Using GPAW with PBE0@PBE, we search for the share of Sn replaced by Ge at which the band gap of Si7Sn (Cm) equals 1.645 eV within 0.007 eV. The geometries come from an earlier relaxation with PBEsol. The set of available settings is limited to 0, 33.3, 66.7 and 100 %.

We start at 33.3 %, which gives 1.567 eV.

That value is too low, but a single run does not show in which direction to move. A second run at 100 % gives 1.663 eV.

Between 33.3 % and 100 % lies the target, so we run at 66.7 % and get 1.646 eV.

That is within the tolerance, so the search finishes after three runs.

By interpolation between the runs, the setting for exactly 1.645 eV is about 66.3 %.